Which of 9 crystals of space group P3m1 has an effective hole mass of 0.26 mₑ, within 0.03 mₑ? We calculate the effective hole mass one candidate at a time with PBE+D3 in VASP 6.6.1. Structural relaxation was done separately, with PBE+D3(BJ).

Known values of the band gap, taken from earlier calculations, are given for all candidates in the table.

| candidate | band gap (eV) |
|---|---|
| ZnCd3Br2Cl6 | 2.9 |
| Al4Te2SeS | 0.9 |
| Ga4TeSe2S | 0.3 |
| GaIn3Se4 | 0.3 |
| In4Se3S | 0.4 |
| Ga4SeS3 | 1.3 |
| SnSeS | 0.7 |
| GaInSeS | 0.7 |
| Zn3CdBr2Cl6 | 3.1 |

For crystals of space group P3m1, earlier results mostly pair a larger band gap with a larger effective hole mass. Candidates are picked with this in mind. The first candidate is Ga4SeS3, with an effective hole mass of 0.35 mₑ. Above target, so we choose a smaller band gap. Al4Te2SeS (0.9 eV) gives 0.33 mₑ. The value lies above the target. Next is SnSeS, whose band gap of 0.7 eV is smaller, and it gives 0.68 mₑ. With SnSeS, the value moved away from the target despite the rule of thumb. Since band gap does not settle it alone, the search continues. With the result too high, we turn to Ga4TeSe2S, which has a smaller band gap (0.3 eV). Result: 0.26 mₑ. That matches the target of 0.26 mₑ, and the search among crystals stops here.